**The effective hole mass across crystals of three elements and the crystal closest to a target**

The task: find, among 10 crystals of three elements, a crystal whose effective hole mass is 0.640 mₑ within 0.020 mₑ. We run mBJ in VASP, one candidate at a time. The atoms sit where a prior r2SCAN relaxation put them.

We already have the minimum direct gap for all candidates from earlier calculations. Here they are.

| candidate | structure | minimum direct gap (eV) |
|---|---|---|
| SiPb2O4 | I4/mmm | 3.17 |
| AlIn2P3 | Imm2 | 2.20 |
| ZnPbSe2 | Pmn2_1 | 2.26 |
| Al2SbAs | P-4m2 | 1.39 |
| ScGa5N6 | R3 | 3.39 |
| Ga5BN6 | R3 | 3.43 |
| Zn5SeS4 | I-4m2 | 3.40 |
| Zn6Te5O | P31m | 1.12 |
| Tl2SnCl6 | Fm-3m | 3.56 |
| AlGa5N6 | R3 | 3.43 |

For crystals of three elements, earlier results point to a pattern: when the minimum direct gap is larger, the effective hole mass is mostly larger as well. We choose candidates with that in mind. The first candidate is Zn5SeS4, and its effective hole mass comes out as 0.594 mₑ. Too low, which points to a larger minimum direct gap. Tl2SnCl6, at 3.56 eV, gives 1.293 mₑ. Above the target, so a smaller minimum direct gap is next: Ga5BN6 with 3.43 eV. Result: 0.636 mₑ. The search stops with this crystal, since it is the one we were looking for.